**Selecting from crystals of three elements by band gap**

Calculations with PBE0@PBE in GPAW 26.7.0 were run on 11 crystals of three elements, one at a time, to find one whose band gap reached 2.376 eV within 0.100 eV. Geometry: relaxed with r2SCAN prior to the calculations recorded here.

Known beforehand, the mean atomic mass of each candidate is listed below.

```
candidate          mean atomic mass (u)
Al4As3P (Cm)                      45.46
Ag3PS4 (Pmn2_1)                   60.35
Cd3HgS4 (P3m1)                    83.26
B3Sb2As (Imm2)                    58.48
Hf3GeO8 (P312)                    61.34
LiBiO3 (R-3c)                     52.78
AlInO3 (Imma)                     37.96
Cd3TeSe2 (P6_3mc)                103.80
Ag2GeS3 (Cmc2_1)                  64.09
CsK2Bi (Heusler)                 105.02
TaBiO4 (P-4m2)                    75.65
```

Guide for the choice: in earlier results for crystals of three elements, those with a higher mean atomic mass mostly had a smaller band gap. Run 1 was on Ag3PS4. The band gap came to 3.012 eV. Result too high. Moved to a higher mean atomic mass with Ag2GeS3 (64.09 u): 2.369 eV. That matched the target of 2.376 eV within the tolerance, and the search among crystals stopped here.